Here 11 crystals of space group P31m are checked one at a time for a volume per atom of 24.6 Å³, to within 0.6 Å³, using LDA in GPAW 26.7.0.

The mean atomic mass of every candidate is already known and listed below.

| candidate | mean atomic mass (u) |
|---|---|
| Mg3ICl5 | 41.90 |
| B6AsP2N3 | 20.31 |
| Ge2SnSe3S3 | 66.34 |
| Si5GeC6 | 23.76 |
| Al6As5N | 45.88 |
| AlIn2B3N6 | 31.09 |
| Zn3SiGe2C3S3 | 41.81 |
| Al5BP6 | 27.63 |
| Al5GaP2N4 | 26.88 |
| GeSn5C6 | 61.52 |
| Cd2Hg3PbSe3S3 | 113.91 |

For crystals of space group P31m, the mean atomic mass and the volume per atom have mostly risen together in earlier results. So we pick candidates with that in mind.

Candidate one is Al6As5N, which gives 19.7 Å³.

That is too low, so next is a crystal with a higher mean atomic mass. This is Ge2SnSe3S3, at 66.34 u, and it gives 21.2 Å³.

The linear estimate is a mean atomic mass of about 112.72 u. Cd2Hg3PbSe3S3, whose mean atomic mass is 113.91 u, comes nearest and gives 27.2 Å³.

After three runs, nothing fits. Judging from the results and the search rule, the mean atomic mass we need should lie between 66.34 u and 113.91 u, and no candidate left to try has a value there. Nearest was Cd2Hg3PbSe3S3, with 27.2 Å³.